## Finding the biaxial strain in the (0001) plane that gives KLiTa2O6 (R3) the wanted minimum direct gap

The question is at which biaxial strain in the (0001) plane the minimum direct gap of KLiTa2O6 (R3) reaches 4.211 eV, within 0.020 eV. We answer it with HSE06 calculations in the unnamed code. Before these calculations, the crystal structures had already been relaxed with PBEsol. We can only run the calculation at a fixed set of settings, namely -1.5, -0.75, 0, +0.75 and +1.5 %.

Our first setting is 0 %, and it gives 4.349 eV. That's too high, but one run doesn't tell us which way to go, so we try −1.5 % next. It gives 4.482 eV.

If we draw a straight line through the last two runs, it reaches the target at about +1.56 %. The nearest setting we can use is +1.5 %, and that gives 4.052 eV. The runs at 0 % and +1.5 % lie on either side of the target. A setting in between, +0.75 %, gives 4.224 eV. This is close enough to the target of 4.211 eV, and we can stop.